AlIn2As3 (Cc): the biaxial strain in the (010) plane required for a given density

What biaxial strain in the (010) plane brings the density of AlIn2As3 (Cc) to 5.01 g/cm³, within 0.01 g/cm³? This was settled by calculations with PBEsol, using VASP 6.6.1. The settings at which runs are possible are limited to -2, -1, 0, +1 and +2 %.

At 0 %, the first run gave 5.07 g/cm³.

Because the result so far was too high and stretching a crystal usually lowers its density, +2 % was chosen next. It gave 4.94 g/cm³.

From a straight line through the last two runs, the target is expected at about +0.9 %. The closest available setting is +1 %, and it gave 5.01 g/cm³.

With this result the target of 5.01 g/cm³ is reached within the tolerance, and the search was ended after three runs.